For ZnSe (zinc blende), the share of Zn replaced by Mg yielding a Grüneisen parameter of 0.749 to within 0.030 is sought. PBEsol calculations with VASP 6.6.1 are used for this purpose. The search was confined to the discrete settings 0, 25, 50, 75 and 100 %.

The search is started at 100 %, where 0.474 is obtained. The value from the first run at an extreme setting was found to be too low, which left settings on one side only. 75 % was taken next and gave 0.528. The change was in the correct direction yet insufficient. A run further along, at 50 %, yields 0.600. The last step went in the right direction but not far enough, so 0 % is tried next, giving 0.828. From a straight line through the two most recent results, the target is expected at about 17 %. At 25 %, the nearest available setting, 0.688 is obtained. No setting meets the tolerance. The neighbouring settings 0 % and 25 % give results either side of the target of 0.749, but neither lies close enough. The nearer is 25 %, with 0.688, and a straight line between the two results reaches 0.749 at about 14 %.

The runs are summarized below in chronological order.

```
share replaced (%)  Grüneisen parameter at 300 K
100                                        0.474
75                                         0.528
50                                         0.600
0                                          0.828
25                                         0.688
```